Find which of 12 crystals that contain zinc has a formation energy within 0.080 eV/atom of -0.757 eV/atom. Each candidate is calculated in turn, using r2SCAN in the unnamed plane-wave code. The candidates are listed below with their mean atomic mass, which is known beforehand.

```
candidate          mean atomic mass (u)
Cu2ZnSnSe4 (I-4)                   78.4
ZnGeO3 (R-3)                       37.2
HfZnGa2N4 (I-42m)                  54.9
ZnSiO3 (Ibam)                      28.3
SrMg2ZnIn (I4mm)                   63.3
TiZnCu2S4 (I-42m)                  46.1
ZnCdSe2 (Cm)                       83.9
ZnCuAgPt (Pmm2)                   108.0
ZnIn2F4 (I4/mmm)                   53.0
MgZn3O4 (Pm-3m)                    35.6
ZnGaCuIr (I-4m2)                   97.7
Zn6GeSn (Pmm2)                     73.0
```

Among crystals that contain zinc, a higher mean atomic mass has mostly gone with a higher formation energy in earlier results, and we use this to choose. Starting with MgZn3O4, the calculated formation energy is -1.894 eV/atom. Below target, so the next candidate has a higher mean atomic mass. This is Zn6GeSn, at 73.0 u, giving 0.202 eV/atom. A straight line through the last two results puts the target at a mean atomic mass of about 55.9 u. Of those left, HfZnGa2N4 is nearest (54.9 u) and gives -0.820 eV/atom. That is close enough to the target, so this crystal is the answer.